Screening crystals that contain fluorine for a specified minimum direct gap

Among 11 crystals that contain fluorine, one is sought whose minimum direct gap lies within 0.20 eV of 6.94 eV. Each candidate is calculated in turn with LDA in VASP 6.6.1. Geometries were taken from a prior relaxation with r2SCAN.

For each candidate the mean atomic mass is known in advance. The table gives these values.

```
candidate,mean atomic mass (u)
RbAsF6 (R-3),34.3
NaMgF3 (Pnma),20.9
ZnPbF4 (Cmc2_1),58.1
NaScF4 (P-6),24.0
NaMgF3 (cubic perovskite),20.9
Li2PbF6 (P321),37.2
CsRbPdBr5F (Imm2),82.6
Sr2CdSe2F2 (P-4m2),69.1
PbF2 (Pnma),81.7
K2NaAlF6 (Fm-3m),24.2
BaZnF4 (Cmc2_1),46.5
```

The choice is guided by earlier results for crystals that contain fluorine: in most of them, a higher mean atomic mass is accompanied by a smaller minimum direct gap.

1. BaZnF4 is calculated first, giving a minimum direct gap of 4.46 eV.
2. The result falls short of the target. The next candidate therefore has a lower mean atomic mass: NaMgF3 (Pnma) (20.9 u), which gives 6.80 eV.

The result matches the target of 6.94 eV, so this crystal is the one looked for, found after two runs.